The search covers 9 films that contain tin, with the goal of a surface energy of 1.20 J/m² within 0.05 J/m². One candidate at a time is calculated with r2SCAN, run in the unnamed code. Earlier calculations provide the mean nearest-neighbour distance for every candidate. These values are collected in the following table.

```json
[
  {"candidate": "Nb4Sn3(101)", "crystal structure": "I4/mmm", "film": "3.5 Å", "mean nearest-neighbour distance (Å)": 2.71},
  {"candidate": "Ni3Sn3Bi(010)", "crystal structure": "Cm", "film": "4.1 Å", "mean nearest-neighbour distance (Å)": 2.53},
  {"candidate": "SnPb2Se3(100)", "crystal structure": "Immm", "film": "10.7 Å", "mean nearest-neighbour distance (Å)": 2.90},
  {"candidate": "CuAgSn(001)", "crystal structure": "I4/mmm", "film": "12.8 Å", "mean nearest-neighbour distance (Å)": 2.70},
  {"candidate": "NiPdSn4(101)", "crystal structure": "P4/mmm", "film": "7.3 Å", "mean nearest-neighbour distance (Å)": 2.69},
  {"candidate": "Ni3Sn2(001)", "crystal structure": "Pnma", "film": "16.4 Å", "mean nearest-neighbour distance (Å)": 2.51},
  {"candidate": "InSn(110)", "crystal structure": "P4/mmm", "film": "9.4 Å", "mean nearest-neighbour distance (Å)": 3.11},
  {"candidate": "GeSnO4(001)", "crystal structure": "P2_1/c", "film": "10.3 Å", "mean nearest-neighbour distance (Å)": 1.87},
  {"candidate": "SnPbTeS(11-20)", "crystal structure": "R3m", "film": "6.6 Å", "mean nearest-neighbour distance (Å)": 2.72}
]
```

Previous work on films that contain tin indicates that a larger mean nearest-neighbour distance usually accompanies a lower surface energy. This relation helps decide which candidate to try next.

1. The first candidate is NiPdSn4(101), and its surface energy comes out as 0.59 J/m².
2. As the result falls short of the target, we turn to a crystal with a smaller mean nearest-neighbour distance, namely Ni3Sn2(001) (2.51 Å), which yields 1.29 J/m².
3. A straight line through the last two results puts the target at a mean nearest-neighbour distance of about 2.53 Å. Of the crystals left, Ni3Sn3Bi(010) comes nearest (2.53 Å), and it gives 0.90 J/m².

What the results and the search rule suggest is a crystal with a mean nearest-neighbour distance from 2.51 Å to 2.53 Å. No candidate that has not yet been tried lies in that interval. The search is therefore closed after three runs without a match, and the closest value reached was that of Ni3Sn2(001), at 1.29 J/m².